Lattice parameter c of PbO2 (rutile) as a function of share of O replaced by C

The share of O replaced by C is sought at which the lattice parameter c of PbO2 (rutile) comes to 3.426 Å, to within 0.002 Å. Runs use PET-OMAD-S with UPET. Calculations are available only at 0, 3.12, 6.25 and 12.5 %.

Starting at 12.5 %, the run gives 3.451 Å. Because the first run, at the end of the range, gave too high a value, all remaining candidates lie on one side. The next is 3.12 %, with a result of 3.427 Å. This satisfies the tolerance. No more settings are tried.